CrCl3 (R-3) and the strain along [11-20] under uniaxial stress needed for a target volume per atom

We look for the strain along [11-20] under uniaxial stress that brings the volume per atom of CrCl3 (R-3) to 22.132 Å³, within 0.010 Å³, using rVV10 calculations in the unnamed plane-wave code. We can compute the crystal only at -2.25, -1.5, -0.75 and 0 %.

We start at 0 % and obtain 22.309 Å³. So far the result is too high, and physics points the way: stretching a crystal usually gives it more volume. The search therefore tries -0.75 % and obtains 22.221 Å³.

A linear estimate places the target around -1.51 %. We take the nearest setting, -1.5 %, and obtain 22.134 Å³. This one is within the tolerance, and the search finishes.